**Finding the biaxial strain in the (0001) plane that gives W3MoSe7S (P3m1) a chosen band gap**

The aim is to find the biaxial strain in the (0001) plane at which W3MoSe7S (P3m1) has a band gap of 0.864 eV, within 0.010 eV. The runs use rev-vdW-DF2 in Quantum ESPRESSO 7.5. The possible settings are -1, 0, +1 and +2 %. Values between them were not calculated.

At 0 %, the first result is 0.833 eV. This falls short of the target. A second run is needed to find the direction. At -1 %, the value is 0.861 eV. This is within the tolerance, and the search ended.